## Search over pressure for the target mean nearest-neighbour distance of In2Ge2O7 (C2/m)

This search looks for the pressure at which the mean nearest-neighbour distance of In2Ge2O7 (C2/m) comes to 1.790 Å, within 0.002 Å, using PBEsol in VASP. The available runs cover 0, 5, 10 and 15 GPa and no other settings.

The search begins at 0 GPa, with a result of 1.823 Å.
The current result is too high, and pressure usually brings the atoms closer together. The next run therefore uses 10 GPa and yields 1.799 Å.
The last two runs, joined by a straight line, point to roughly 13.7 GPa. At 15 GPa, the nearest available setting, the result is 1.790 Å.
With the result inside the tolerance around the target of 1.790 Å, the search finishes after three runs.